It is to be determined at which strain along [11-20] under uniaxial stress the uniaxial stress of AlGa2In3N6 (P3m1) reaches -2.9 GPa, within 0.6 GPa. This is answered by calculations with PET-OMat-S in UPET 0.3.1. Runs are restricted to the settings -3, -1.5, +1.5 and +3 %.

Starting at +3 %, the first result is 5.4 GPa. So far the result is too high. It is known that more stretching needs more tensile stress. The search is therefore moved to +1.5 %, and 2.8 GPa is obtained. The last two runs are joined by a straight line, which meets the target at roughly -1.8 %. A run at -1.5 %, the nearest available setting, yields -3.0 GPa. With this result inside the tolerance, the search is complete after three runs.